Among 9 crystals that contain fluorine, one is sought whose density is 5.80 g/cm³ within 0.30 g/cm³. Calculations with PBEsol in the unnamed plane-wave code are run on one candidate after another.

Already known for all candidates is the mean atomic mass, listed below.

| candidate | structure | mean atomic mass (u) |
|---|---|---|
| AgF2 | P2_1/c | 48.6 |
| KCdCO3F | P-6c2 | 32.9 |
| LiF | zinc blende | 13.0 |
| RbMnF3 | cubic perovskite | 39.5 |
| LiF | wurtzite | 13.0 |
| Rb2GeF6 | Fm-3m | 39.7 |
| GeF4 | I-43m | 29.7 |
| Ta3O7F | Cmmm | 61.3 |
| BiOF | P4/nmm | 81.3 |

In earlier results for crystals that contain fluorine, the density was mostly higher where the mean atomic mass was higher. This helps decide which candidate to try.

The search opens with LiF (zinc blende), whose density is 2.15 g/cm³. That is below the target. A crystal with a higher mean atomic mass should help, so Rb2GeF6 (39.7 u) is next, giving 3.82 g/cm³. The result is too low. We move to Ta3O7F, whose mean atomic mass is higher at 61.3 u, and get 8.46 g/cm³. By a linear estimate, the target needs a mean atomic mass of about 48.9 u. Among the remaining crystals, AgF2 is closest at 48.6 u. Its result is 5.40 g/cm³. The window for the mean atomic mass is 48.6 u to 61.3 u, based on the results so far and the rule guiding the search. Checked against the untried candidates, it comes up empty. The nearest value we found was 5.40 g/cm³, for AgF2. The search ends without a match.